## Adjusting share of Au replaced by Pd to bring AuSn (NiAs type) to a target lattice parameter a

Aim of these runs: find the share of Au replaced by Pd at which the lattice parameter a of AuSn (NiAs type) comes to 4.30 Å within 0.01 Å. Method: LDA, program: VASP 6.6.1. The settings available to me are 0, 6.25, 12.5 and 25 %, and no others.

First run at 25 %: 4.20 Å. With the first run at an end of the range and its value too low, only settings on one side remain. I tried 12.5 % and got 4.26 Å. Taking the last two points as a straight line puts the target at roughly 4.2 %, so I go to 6.25 %, the nearest setting. It gives 4.27 Å. Right direction, too small a step. Next run at 0 %: 4.30 Å. Close enough to 4.30 Å. I stop the search after four runs.